Task: find the biaxial strain in the (0001) plane at which ZnSnS2 (R3m) has an in-plane stress of 2.3 GPa, within 0.3 GPa. The runs use rev-vdW-DF2 in VASP. The available settings are -2.4, -1.2, +1.2 and +2.4 %, and no others.

Start at +1.2 %. The result is 1.2 GPa.

The current value is too low. Physics tells us that more stretching needs more tensile stress. This points to +2.4 %, which gives 2.4 GPa.

The result is close enough to 2.3 GPa. The search ends after two runs.

Exactly 2.3 GPa would follow at about +2.30 %, by interpolation between the runs.